**Matching a wanted lattice parameter b within a set of crystals of space group Pm that contain sulfur**

We search 13 crystals of space group Pm that contain sulfur for a lattice parameter b of 3.1814 Å, within 0.0400 Å, running LDA in CP2K for one candidate at a time. The table below gives the known mean atomic mass of every candidate.

| candidate | mean atomic mass (u) |
|---|---|
| GeSnS2 | 63.9 |
| GeSnSb4Te5S3 | 100.9 |
| Al8Se7S | 50.0 |
| Pb6Te2Se3S | 147.3 |
| TiMoS4 | 45.3 |
| Mo4TeSe2S5 | 69.1 |
| VSnSe2S2 | 65.3 |
| Fe2Sb2PS | 69.7 |
| In4Te2SeS | 103.2 |
| Bi2Sb2Te2SeS3 | 109.2 |
| Cd4TeSeS2 | 90.0 |
| Ga4Te2SeS | 80.6 |
| Zn2CdHgSeS3 | 77.4 |

Among crystals of space group Pm that contain sulfur, a higher mean atomic mass has mostly gone with a larger lattice parameter b in earlier results, and this guides which candidate we try.

The first candidate is In4Te2SeS, with a lattice parameter b of 4.1051 Å.

The last value is too high. A lower mean atomic mass points to TiMoS4, at 45.3 u, which gives 3.1758 Å.

The value is within the tolerance, so the search ends with this crystal after two runs.